### Selecting one of the crystals that contain bismuth by its elastic constant C12

Which of 13 crystals that contain bismuth has an elastic constant C12 of 41 GPa, within 4 GPa? The elastic constant C12 is calculated for one candidate at a time with SevenNet-0 in SevenNet 0.13.0. The table lists the mean nearest-neighbour distance of each candidate, taken from earlier calculations.

| candidate | mean nearest-neighbour distance (Å) |
|---|---|
| InNi2AgBi (P3m1) | 2.6467 |
| Sc2AlBiO6 (P-6m2) | 2.0564 |
| LaScAlBiO6 (R3) | 2.0539 |
| Hg2BiI (P3m1) | 2.9467 |
| Sc2FeBiO6 (R3) | 2.0920 |
| Sr4BiSb (I4mm) | 3.3732 |
| ScFeBi2O6 (R3) | 2.0921 |
| InNi2CuBi (P3m1) | 2.5640 |
| Al4Bi2SbP (P3m1) | 2.6066 |
| ScRuBi2O6 (R3) | 2.1260 |
| VMnBi2 (P-3m1) | 2.8598 |
| SrCaBi (I4/mmm) | 3.2789 |
| GaIn4Bi3As2 (I-4m2) | 2.7805 |

Earlier calculations on crystals that contain bismuth show mean nearest-neighbour distances and elastic constants C12 mostly moving in opposite directions: a larger mean nearest-neighbour distance tends to come with a lower elastic constant C12. The search relies on this.

1. The first calculation, for LaScAlBiO6, gives an elastic constant C12 of 114 GPa.
2. The last result is above the target, so InNi2AgBi follows, whose mean nearest-neighbour distance of 2.6467 Å is larger. It yields 80 GPa.
3. Drawing a straight line through the last two points gives a mean nearest-neighbour distance of about 3.3267 Å for the target. Sr4BiSb, with 3.3732 Å, is the nearest remaining candidate and gives 18 GPa.
4. A linear estimate from the last two results places the target near a mean nearest-neighbour distance of 3.1037 Å. The closest candidate left is Hg2BiI, at 2.9467 Å, which yields 24 GPa.
5. Since the value falls short of the target, we pick GaIn4Bi3As2, with a smaller mean nearest-neighbour distance of 2.7805 Å. Its result is 28 GPa.

No untried candidate has a mean nearest-neighbour distance between 2.6467 Å and 2.7805 Å, which is where the results and the search rule place the wanted crystal. The search therefore stops here. Of all results, the one for GaIn4Bi3As2 came closest, with 28 GPa.